# Adjustment of share of Ga replaced by In to obtain a given transverse speed of sound in AlGa4AsP4 (Cm)

Calculations with PET-OMat-S+D3(BJ) in UPET 0.3.1 are used to identify the share of Ga replaced by In that brings the transverse speed of sound of AlGa4AsP4 (Cm) to 3.0 km/s, within 0.1 km/s. Only the settings 0, 25, 50, 75 and 100 % are accessible to calculation.

The first run, at 75 %, gives 2.8 km/s.

The result lies below the target. Since one run alone does not show which way to go, a further calculation follows at 50 %. It yields 3.0 km/s.

The result is therefore close enough to the target of 3.0 km/s, and the search ends after two runs.